# Finding a crystal with a target effective hole mass among crystals of four elements

In this example we have 10 crystals of four elements and want to find one whose effective hole mass is 0.52 mₑ, within 0.06 mₑ. The effective hole mass is calculated for one candidate at a time, using rSCAN in VASP 6.6.1. The structures used here were not relaxed with the same method but had been relaxed beforehand with PBE. We can draw on earlier calculations here, since they give the band gap of every candidate. The table that follows summarizes them.

| candidate | band gap (eV) |
|---|---|
| Al6Sb3AsP2 (Cm) | 0.7 |
| GeSnBi2O7 (Imma) | 3.0 |
| BaTi2SnO6 (I4mm) | 1.7 |
| Hf2Pt2SeS7 (Cm) | 0.8 |
| Mg2GeSnO6 (R3) | 3.6 |
| BaPbSeS (R3m) | 2.0 |
| Lu2GaInO6 (P-6m2) | 2.6 |
| ZrTiPb2O6 (P4/mmm) | 2.7 |
| MgPbSeS (R3m) | 1.1 |
| Ga4SbAs4P (Cm) | 0.4 |

We can let earlier results guide the search. Among crystals of four elements, those with a larger band gap have mostly also shown a larger effective hole mass.

To get started, we calculate GeSnBi2O7 and obtain 1.82 mₑ.

Since the result is too high, the next candidate should have a smaller band gap. Hf2Pt2SeS7, at 0.8 eV, gives 1.09 mₑ.

To bring the value down toward the target, we pick a crystal with a smaller band gap, namely Ga4SbAs4P with 0.4 eV. It yields 0.55 mₑ.

The calculation for Ga4SbAs4P gives 0.55 mₑ, which meets the target of 0.52 mₑ. The search took three runs.